**A search among crystals of the CsCl type for a given Fermi velocity**

The goal was to identify which of 14 crystals of the CsCl type has a Fermi velocity of 1.91 ×10⁵ m/s to within 0.20 ×10⁵ m/s. For this purpose, the Fermi velocity was calculated with LDA in the unnamed plane-wave code, one candidate after another.

Earlier calculations provide the volume per atom for each candidate, and these values are collected in the following table.

| candidate | volume per atom (Å³) |
|---|---|
| MnAl | 12.0 |
| TiRh | 14.1 |
| FePt | 13.2 |
| MnPt | 14.1 |
| AlNi | 11.4 |
| AlRu | 12.9 |
| MnPd | 13.9 |
| AlAu | 15.6 |
| MnNi | 11.3 |
| FeCo | 10.6 |
| NiSn | 15.2 |
| FeNi | 10.6 |
| ZrRh | 16.8 |
| FeSi | 9.9 |

Among crystals of the CsCl type, earlier results indicate that a larger volume per atom is mostly accompanied by a higher Fermi velocity. This relation was used to select the next candidate. For the first candidate, AlAu, we obtain a Fermi velocity of 10.62 ×10⁵ m/s. As the value lies above the target, the search continued with FeCo, which has a smaller volume per atom of 10.6 Å³ and gives 3.31 ×10⁵ m/s. This is above the target, so we turned to a crystal with a smaller volume per atom, namely FeSi (9.9 Å³), which gives 1.93 ×10⁵ m/s. This candidate is accordingly the crystal in question, which brought the search to an end.